Which of the crystals of space group P4/mmm has the wanted elastic constant C44

Which of 12 crystals of space group P4/mmm has an elastic constant C44 of 84 GPa, within 4 GPa? The elastic constant C44 is calculated for one candidate at a time. The calculations use MACE-MPA-0 in MACE 0.3.16.

We start from known values. Earlier calculations give the volume per atom of all candidates, listed here.

| candidate | volume per atom (Å³) |
|---|---|
| InNi6Sn | 13.0 |
| CuPbS2 | 20.9 |
| Ni3IrSi8 | 14.0 |
| LuBi2ClO4 | 16.9 |
| TaWSi2Ge2 | 14.8 |
| CsNb2BiO7 | 16.3 |
| AlFeCo2 | 11.7 |
| Al2Ir | 17.0 |
| SmTiSO2 | 14.8 |
| HgCdSe2 | 24.2 |
| RbLaRu2O6 | 12.9 |
| Fe9NiPd2 | 12.6 |

Earlier results cover crystals of space group P4/mmm. In them, the elastic constant C44 is mostly lower where the volume per atom is larger. This helps decide which candidate to try.

The first candidate is RbLaRu2O6. Its elastic constant C44 comes out at 64 GPa.

Too low. The next candidate needs a smaller volume per atom. That is AlFeCo2, at 11.7 Å³. Its result is 134 GPa.

A linear estimate points to a volume per atom of roughly 12.6 Å³. Of the remaining crystals, Fe9NiPd2 is closest, with 12.6 Å³. The calculation gives 110 GPa.

In all, three runs were made. None of them gave the wanted crystal. By the rule that guided the search, its volume per atom should be between 12.6 Å³ and 12.9 Å³. No untried candidate has a volume per atom in that range. The closest value, 64 GPa, was found for RbLaRu2O6.